## Tuning the volume per atom of Ni8SiGe7 (Pm) through the biaxial strain in the (001) plane

This search looks for the biaxial strain in the (001) plane at which the volume per atom of Ni8SiGe7 (Pm) equals 13.219 Å³, with a tolerance of 0.010 Å³. The calculations are done with PBEsol in GPAW. No setting other than 0, +0.8, +1.6 and +2.4 % is available for a run.

Run one is made at 0 % and gives 12.967 Å³. It is established that stretching a crystal usually gives it more volume. With the value so far too low, the search continues at +1.6 %. The result is 13.150 Å³. By a linear estimate from the two most recent runs, the target lies at about +2.20 %. At +2.4 %, the nearest available setting, the result is 13.224 Å³. With the target at 13.219 Å³, the result falls within the tolerance. The search therefore stops.